# Search over shear strain ε_xz for a target energy above the undeformed crystal of ZnGeP2 (chalcopyrite)

This section records a search for the shear strain ε_xz at which the energy above the undeformed crystal of ZnGeP2 (chalcopyrite) equals 1.1 meV/atom to within 0.3 meV/atom. All runs used LDA in the unnamed code. My runs can be set up at +0.4, +0.8, +1.2, +1.6 and +2 % and nowhere else.

A first calculation at +2 % gives 6.7 meV/atom. So far the value is too high. Since the energy rises as the crystal is deformed further, I moved to +1.6 %, which gives 4.3 meV/atom. That was the right direction, but not far enough. The next run, at +1.2 %, gives 2.4 meV/atom. Since the step went the right way but stopped short, I continued to +0.8 %, which gives 1.1 meV/atom. I accepted this value, since it lies within the tolerance, and made no further runs.